## Maximum zone-centre phonon frequency without LO shift across crystals that contain selenium: search for a target value

We search 10 crystals that contain selenium for a maximum zone-centre phonon frequency without LO shift of 369.3 cm⁻¹, within 10.0 cm⁻¹, running PET-OMat-S in UPET 0.3.1 on a single candidate at each step.

The mean atomic mass of each candidate is already known and appears in the table below.

| candidate | structure | mean atomic mass (u) |
|---|---|---|
| In4Se3S | Pm-3m | 91.0 |
| Hg5Se3S2 | I-4m2 | 130.4 |
| ZnHg2TeSe2 | P-3m1 | 125.4 |
| FeSe4 | C2/m | 74.3 |
| Sc2GeTe2Se2 | I-4m2 | 82.2 |
| KNaLi2Se2 | P4mm | 39.0 |
| Mg3Ag2Se4 | P-43m | 67.2 |
| NiSeS | P2_1/c | 56.6 |
| AgSe | zinc blende | 93.4 |
| Ge3PbSe8 | Cmmm | 88.1 |

Earlier results for crystals that contain selenium show that those with a higher mean atomic mass mostly have a lower maximum zone-centre phonon frequency without LO shift. This guides the choice of the next candidate. First, we calculate FeSe4 and obtain 256.5 cm⁻¹. This is too low, so the next candidate has a lower mean atomic mass: KNaLi2Se2, at 39.0 u. It gives 372.4 cm⁻¹. That identifies the crystal in question, which ends the search after two runs.